Using SevenNet-0 in SevenNet, we search for the share of Al replaced by Ga that gives ScAl2InO6 (R3) a density of 5.826 g/cm³, within 0.040 g/cm³. Only the settings 0, 25, 50, 75 and 100 % were available for the calculations.

The search begins at 50 %, with a result of 5.410 g/cm³.
This is too low, but a single point does not show the direction, so we make a second run at 100 %. The result is 5.822 g/cm³.
With this result inside the tolerance, we can stop the search.